Task: find which of 15 crystals that contain oxygen has a density of 2.8 g/cm³, within 0.1 g/cm³. Density is calculated one candidate at a time with LDA in CP2K.

Mean atomic mass is already known for each candidate:

```
candidate     structure  mean atomic mass (u)
Al2SeO2          I4/mmm                    33
GeC2O6             C222                    21
MgO            wurtzite                    20
MgZn2CdO4            C2                    41
InPO4              Pnma                    35
MgO         zinc blende                    20
Ti2SiO2           I-4m2                    31
MnO2               Pnnm                    29
Si3Sb4O12         I-43d                    40
GaInCu2O4         P-3m1                    47
CaMg2Hg3O6         C2/m                    66
Zn5CdS5O           P3m1                    51
TiSi2O6            C222                    22
BiSbP2O8             Pm                    43
CsGaSeO            Pmm2                    74
```

For crystals that contain oxygen, earlier results link a higher mean atomic mass to a higher density in most cases. This trend guides which candidate comes next.

1. The first candidate is GaInCu2O4, with a density of 6.5 g/cm³.
2. To bring the value down, MgO (wurtzite) (mean atomic mass 20 u, so lower) is tried: 2.9 g/cm³.

With this result inside the tolerance, this crystal is the answer. The search ends.